Target maximum zone-centre phonon frequency without LO shift in crystals of space group C222

Using MACE-MPA-0 in MACE, the maximum zone-centre phonon frequency without LO shift is calculated for candidates from 8 crystals of space group C222 in turn until one lies within 9.0 cm⁻¹ of 152.0 cm⁻¹.

The table lists the bulk modulus of each candidate, taken from earlier calculations.

| candidate | bulk modulus (GPa) |
|---|---|
| In8NiAu | 42.2 |
| Ti2VSi4Ge2 | 156.9 |
| Ti2NbSi4Ge2 | 174.1 |
| CoAuSn8 | 56.0 |
| Zr2WMoSi8 | 176.7 |
| Ge3Sn9O16 | 61.4 |
| Ta2MoSi6 | 264.2 |
| Ti2TaSi4Ge2 | 176.0 |

To steer the search, the trend from earlier results for crystals of space group C222 is used. Where the bulk modulus is higher, the maximum zone-centre phonon frequency without LO shift is mostly higher as well.

Ta2MoSi6 is calculated first and gives 401.9 cm⁻¹. Above target. Next is Ti2VSi4Ge2, chosen for its lower bulk modulus (156.9 GPa), with the result 369.0 cm⁻¹. The result is too high, so the next candidate has a lower bulk modulus: In8NiAu, at 42.2 GPa. It gives 152.4 cm⁻¹. This crystal is the one that was looked for, and the search ends here.